### A target effective hole mass among crystals that contain nitrogen

Target: an effective hole mass of 0.30 mₑ, within 0.04 mₑ, among 11 crystals that contain nitrogen. Candidates are computed in turn with SCAN in VASP 6.6.1. Earlier calculations already provide the band gaps of the candidates, shown here:

```
candidate         band gap (eV)
ScGaB2N4 (P-42m)           2.69
ScAlGaN3 (I4mm)            1.22
Al2BN3 (P3m1)              4.98
SrTaNO2 (P4mm)             1.79
Al3BN4 (Cm)                4.53
ScAlN2 (P4/mmm)            1.12
GaN (wurtzite)             2.23
ScInN2 (R-3m)              2.27
AlBAsN (R3m)               0.58
AlIn5N6 (P31m)             0.58
NaGeNO (R3m)               0.69
```

The choice is guided by earlier results for crystals that contain nitrogen: a larger band gap has mostly come with a larger effective hole mass.

The search starts with Al3BN4, which gives 0.81 mₑ.

This is too high. The next candidate should have a smaller band gap. ScGaB2N4, at 2.69 eV, gives 1.23 mₑ.

Against the rule of thumb, ScGaB2N4 lands further from the target. The band gap alone does not decide the result, and the search continues. To come down, the next choice is AlBAsN, whose band gap of 0.58 eV is smaller. It gives 0.31 mₑ.

This is the crystal that was wanted, and the search ends.